The question was at which biaxial strain in the (100) plane the volume per atom of Co11Rh (Pmm2) reached 11.338 Å³, within 0.030 Å³. We answered it with PBEsol calculations in VASP. Runs were possible only at 0, +1.5, +3 and +4.5 %.

The search began at +3 %, which gave 11.096 Å³.

We had a value that was too low. The physics was clear: stretching a crystal usually gives it more volume. So +4.5 % came next. Its result was 11.322 Å³.

That met the tolerance. The search was over after two runs.